Here 11 crystals of space group P6_3/mmc that contain oxygen are checked one at a time for a net spin moment per atom of 0.42 μB, to within 0.03 μB, using PBEsol in Quantum ESPRESSO.

We have the density of states near the Fermi level for all candidates from earlier calculations. They are listed here.

```
candidate	DOS within 0.2 eV of the Fermi level (states/eV per atom)
MnSbO3	0.13
YFeO3	0.49
NiAuO2	0.57
VCuO2	0.52
NiAgO2	0.61
BaFeO3	0.31
NaNiO2	0.59
ScMnO3	0.13
NiO	1.03
BaCoO3	0.46
InFeO3	0.76
```

In earlier results for crystals of space group P6_3/mmc that contain oxygen, the net spin moment per atom was mostly smaller where the density of states near the Fermi level was higher. This helps decide which candidate to try.

The first candidate is BaCoO3. Its net spin moment per atom comes out at 0.20 μB.

That is below the target. A crystal with a lower density of states near the Fermi level should help, so BaFeO3 (0.31 states/eV per atom) is next, giving 0.40 μB.

This crystal meets the target, and we stop.